We're searching for the biaxial strain in the (100) plane that gives ZrHfN (Cmmm) a volume per atom of 15.05 Å³, plus or minus 0.03 Å³, by running PBEsol in Quantum ESPRESSO at several settings. We can only run the calculation at a fixed set of settings, namely -2.4, -1.6, -0.8 and 0 %.

Our first setting is 0 %, and it gives 15.40 Å³. The current value is too high. It is known that stretching a crystal usually gives it more volume. Following that, the next setting is -1.6 %, with a result of 15.05 Å³. This result is within the tolerance, which ends the search.